## Screening crystals of space group R-3m by maximum zone-centre phonon frequency without LO shift

The question is which of 11 crystals of space group R-3m has a maximum zone-centre phonon frequency without LO shift of 688.5 cm⁻¹, within 20.0 cm⁻¹. The maximum zone-centre phonon frequency without LO shift is calculated with PBEsol in GPAW 26.7.0, one candidate at a time. Values of the volume per atom from earlier calculations are available for all candidates and are shown below.

```
candidate  volume per atom (Å³)
Li4PCl                   18.012
CsBiF4                   19.523
RbYS2                    26.378
RbBiTe2                  37.661
CsICl2                   34.154
Ca2PCl                   24.640
RbBiF4                   18.127
KBiF4                    16.992
B6P                       8.658
ZrHfC2                   12.496
KIF2                     23.396
```

Within crystals of space group R-3m, previous results suggest that a larger volume per atom usually comes with a lower maximum zone-centre phonon frequency without LO shift, so the volume per atom serves as a guide.

Starting with KBiF4, the calculation gives 421.6 cm⁻¹.

The value is too low, which points to a smaller volume per atom. The next choice, B6P at 8.658 Å³, yields 1059.2 cm⁻¹.

By a linear estimate from the last two results, the target corresponds to a volume per atom near 13.503 Å³. The closest remaining candidate is ZrHfC2 (12.496 Å³), which yields 684.1 cm⁻¹.

With this the result falls inside the tolerance, which identifies the crystal that was looked for.